Screening crystals of the Cu3Au type by density

A density of 7.58 g/cm³, to within 0.50 g/cm³, is wanted from among 11 crystals of the Cu3Au type. The density is worked out in VASP with PBE, one crystal at a time.

Below are the candidates and their already known mean atomic mass.

```
candidate  mean atomic mass (u)
ZrB3                      30.91
NbB3                      31.33
GdMn3                     80.52
Be3Se                     26.50
CaNb3                     79.70
CaTa3                    145.73
Rb3Pt                    112.87
CaV3                      48.23
Pt3Sn                    175.99
WS3                       70.00
InW3                     166.58
```

Earlier results for crystals of the Cu3Au type show that those with a higher mean atomic mass mostly have a higher density. This guides the choice here, though the rule is drawn from crystals of the Cu3Au type only.

For ZrB3, the first candidate, the density is 5.09 g/cm³. Too low. The next candidate should have a higher mean atomic mass, so CaV3 (48.23 u) is tried. It gives 4.64 g/cm³. The result for CaV3 moved away from the target, against the rule of thumb. So mean atomic mass is not all that counts. The search continues. Since the value is too low, GdMn3 is chosen for its higher mean atomic mass of 80.52 u. Its result is 7.59 g/cm³. Having found the crystal that meets the target, the search stops after three runs.